For Si8GeSn3 (Cm), we look for the strain along [010] under uniaxial stress that brings the volume per atom to 23.427 Å³, within 0.020 Å³. Each run uses PET-OMAD-S in UPET. The runs are limited to -2, -1, 0, +1 and +2 %, and nothing in between.

At -1 %, our first calculation gives 23.297 Å³.

Right now we are too low. Here the physics helps: stretching a crystal usually gives it more volume. That points us to 0 %, which gives 23.414 Å³. That is within the tolerance, so we stop here after two runs.